Task: among 12 crystals that contain gallium, find one with a band gap of 2.846 eV ± 0.200 eV. Each candidate is calculated separately with r2SCAN in GPAW. Structures were relaxed beforehand with PBEsol. The table gives the known mean atomic mass of every candidate.

```
candidate	structure	mean atomic mass (u)
Ga2InSbAs2	P3m1	87.64
ScGa2InO6	R3	39.52
Ga4AsP3	P-4m2	55.84
YAl2Ga2InN6	Cm	40.10
LuGa3O6	Cm	48.01
GaAl3N4	P3m1	25.84
Li8Ga2Au4AsP	Pm	68.05
AlGa7As8	P3m1	69.65
GaAl3N4	Cm	25.84
Ga4SbAs3	Amm2	78.18
AlGa5Sb6	P3m1	92.18
Ga3In3Sb2As4	Cm	91.40
```

Guide for the choice: in earlier results for crystals that contain gallium, the band gap was mostly smaller where the mean atomic mass was higher.

We start with AlGa5Sb6 and obtain 0.498 eV. The value falls short of the target, so the next candidate has a lower mean atomic mass. Ga4AsP3, at 55.84 u, gives 1.714 eV. Too low, so next comes a crystal with a lower mean atomic mass: ScGa2InO6, at 39.52 u. It gives 3.511 eV. From the last two results, a linear estimate puts the target near a mean atomic mass of 45.56 u. The next candidate is therefore LuGa3O6, with 48.01 u. It gives 2.877 eV. This is the crystal that was looked for. Total: four runs.